Finding the share of S replaced by Te that gives Zn4CdSe2S3 (R3m) a chosen lattice parameter a

Using LAMMPS with Stillinger-Weber, we search for the share of S replaced by Te at which the lattice parameter a of Zn4CdSe2S3 (R3m) equals 6.861 Å to within 0.020 Å. Only the following settings can be computed: 0, 16.7, 50, 83.3 and 100 %.

At 16.7 %, the first calculation yields 6.965 Å. We are too high so far, but one point alone does not show the direction. A run at 83.3 % gives 7.282 Å. We moved the wrong way, and the next run is at 0 %, on the other side. It yields 6.872 Å. With this, the target of 6.861 Å is met within the tolerance, and we stop.